Screening sheets that contain sulfur for their electron affinity

Which of 15 sheets that contain sulfur has an electron affinity of 5.363 eV, within 0.070 eV? To find out, the electron affinity is calculated with optB86b-vdW in VASP for one candidate at a time. The geometries entering these calculations come from an earlier relaxation with PBE+D3(BJ). The following table gives the band gap for each candidate. All values come from earlier calculations.

```
candidate          form  band gap (eV)
Mo2Se3S        2 layers          1.140
Pd3P2S8        3 layers          1.475
WMoS4      single layer          1.798
MoS2       single layer          1.790
MgAu2SiS4  single layer          1.850
Hf2TiS6        2 layers          0.486
Zr2Se3S    single layer          0.413
PtSnSe2S2  single layer          1.186
ZrSnS4         2 layers          0.175
GaS            3 layers          1.890
Bi2S2O         2 layers          0.647
Zr2HfS6        2 layers          1.012
HfS2           3 layers          1.073
W2SeS3         2 layers          1.348
WMo2S6     single layer          1.730
```

To guide the choice, we rely on earlier results for sheets that contain sulfur: in these, a larger band gap is mostly found together with a smaller electron affinity. We begin with Zr2HfS6, whose electron affinity comes out at 5.469 eV. To bring the value down, the next candidate is HfS2, with a larger band gap, namely 1.073 eV. Its result is 5.375 eV. This is close enough to the target of 5.363 eV, so this is the crystal we set out to find.